The goal is to find the strain along [11-20] under uniaxial stress that brings the mean nearest-neighbour distance of WMoTeSe3 (P3m1) to 2.587 Å, with a tolerance of 0.001 Å. Each run is a rev-vdW-DF2 calculation in CP2K. You can only run the calculation at the following settings: -2.25, -1.5, -0.75 and 0 %.

Starting at 0 %, we obtain 2.595 Å. We move to -0.75 %, since the value so far is too high and stretching a crystal usually moves its atoms apart. This run gives 2.591 Å.

From a straight line through the last two points, the target should lie near -1.50 %. The closest setting we can use is -1.5 %, and there the result is 2.587 Å. We are within the tolerance now, so the search stops here after three runs.